Locating the pressure that yields the required lattice parameter c in SiGe (Pmma)

This entry records a search for the pressure that brings the lattice parameter c of SiGe (Pmma) to 5.485 Å, with a tolerance of 0.006 Å. Each run uses PBEsol in GPAW. The settings open to calculation are limited to 0, 1.5, 3 and 6 GPa.

The initial calculation, at 0 GPa, returns 5.550 Å. At this stage the result is too high. It is known that pressure usually shortens the lattice parameters, so the search moved to 3 GPa, which gave 5.486 Å. The result is within the tolerance, and no further runs are needed.